Searching among films that contain sulfur for a given electron affinity

The goal is an electron affinity of 3.7 eV, to within 0.1 eV, among 14 films that contain sulfur. Candidates are calculated one after another with PBE0@PBE in GPAW 26.7.0. The calculations use structures relaxed previously with LDA. Table: band gap of each candidate, from earlier calculations.

| candidate | crystal structure | film | band gap (eV) |
|---|---|---|---|
| Li2Bi2Se3S(100) | Imm2 | 14.0 Å | 1.81 |
| MgZn2TeS2(010) | – | 12 Å, Te at the surface | 2.78 |
| Si4SO7(110) | – | 12 Å, S at the surface | 5.20 |
| LiAgS(100) | Cmcm | 4.5 Å | 4.13 |
| SiS2(110) | I-42d | 17.1 Å | 4.17 |
| MgZn2SeS2(010) | – | 12 Å, Se at the surface | 4.06 |
| BaS(110) | rock salt | 8.9 Å | 3.83 |
| IrSbS(110) | Pmn2_1 | 12.1 Å | 1.38 |
| ZnCdHgS3(010) | Imm2 | 5.9 Å | 3.12 |
| Ge3S2O4(101) | – | 7 Å, S at the surface | 2.63 |
| MgZn2S3(010) | – | 12 Å, S at the surface | 4.62 |
| ZnCd2Te2S(010) | Imm2 | 8.6 Å | 2.53 |
| NaAlSeS(11-20) | R3m | 9.0 Å | 3.64 |
| Ga2S3(010) | Cc | 9.5 Å | 3.80 |

Among films that contain sulfur, a larger band gap has mostly gone with a smaller electron affinity in earlier results, and the search uses this.

The calculation for MgZn2S3(010), the first candidate, yields 2.6 eV.

The value falls short of the target, so the next candidate has a smaller band gap. ZnCdHgS3(010), at 3.12 eV, gives 3.5 eV.

Linear estimate: band gap ≈ 2.79 eV. Closest remaining candidate: MgZn2TeS2(010), at 2.78 eV. Result: 2.6 eV.

MgZn2TeS2(010) breaks the rule of thumb: its result lies further from the target, so more than the band gap plays a part. Since that is too low, IrSbS(110), with a smaller band gap of 1.38 eV, is next. Result: 4.3 eV.

From the last two results, a linear estimate puts the target near a band gap of 1.87 eV. The next candidate is therefore Li2Bi2Se3S(100), with 1.81 eV. It gives 3.7 eV.

That is the crystal sought. Search complete after five runs.